# Setting the strain along [001] under uniaxial stress for a given volume per atom of CaF2 (fluorite)

For CaF2 (fluorite), the strain along [001] under uniaxial stress is to be found at which the volume per atom comes to 14.16 Å³, with a tolerance of 0.01 Å³. The runs are done with PET-OMat-S in UPET 0.3.1. Runs can be performed at the following settings only: 0, +1, +2 and +3 %.

First, 0 % is tried. This gives 13.99 Å³.

It is known that stretching a crystal usually gives it more volume. With the current value too low, the search was therefore moved to +1 %, which gave 14.07 Å³.

Linear estimation from the last two runs points to about +2.1 %, so +2 % is used as the nearest setting. This yields 14.16 Å³.

Since the tolerance is satisfied, the search stops at this point, after three runs.